This record asks which of 12 films with (11-20) faces has an ionisation energy of 6.0 eV, to within 0.1 eV. The ionisation energy is calculated for one candidate at a time with r2SCAN in VASP 6.6.1. All structures were relaxed with PBEsol in an earlier step, and were not relaxed again for these calculations. Previous calculations supply the band gap of each candidate, shown in the table that follows.

| candidate | crystal structure | film | band gap (eV) |
|---|---|---|---|
| AlGa3As2P2(11-20) | R3m | 3.9 Å | 2.050 |
| BiSb(11-20) | R3m | 13.3 Å | 0.316 |
| B2PN(11-20) | P3m1 | 5.8 Å | 1.103 |
| LiInO2(11-20) | R-3m | 9.5 Å | 2.021 |
| Ge4SnTe4S(11-20) | R3m | 4.2 Å | 0.829 |
| CaAlAs(11-20) | P3m1 | 5.9 Å | 0.395 |
| CoAgO2(11-20) | R-3m | 5.7 Å | 0.505 |
| B3PN2(11-20) | P3m1 | 8.3 Å | 0.372 |
| AlBSbAs(11-20) | R3m | 7.7 Å | 0.785 |
| GaInSbN(11-20) | P3m1 | 7.8 Å | 0.265 |
| BeO(11-20) | wurtzite | 8.1 Å | 6.793 |
| GeTe(11-20) | R3m | 12.5 Å | 0.708 |

Earlier work on films with (11-20) faces suggests that their band gaps and ionisation energies mostly rise together, a larger band gap going with a higher ionisation energy. That guided the selection here. A first calculation for BiSb(11-20) returns 4.6 eV. The value is below the target, so AlGa3As2P2(11-20) is chosen for its larger band gap of 2.050 eV. Its result is 5.7 eV. To bring the value up, a candidate with a larger band gap is needed. BeO(11-20), whose band gap is 6.793 eV, gives 7.7 eV. The search ended without a match. On the results gathered and the rule that guided the search, the wanted crystal should have a band gap between 2.050 eV and 6.793 eV, but none of the untried candidates falls in that range. The closest result was that of AlGa3As2P2(11-20), at 5.7 eV.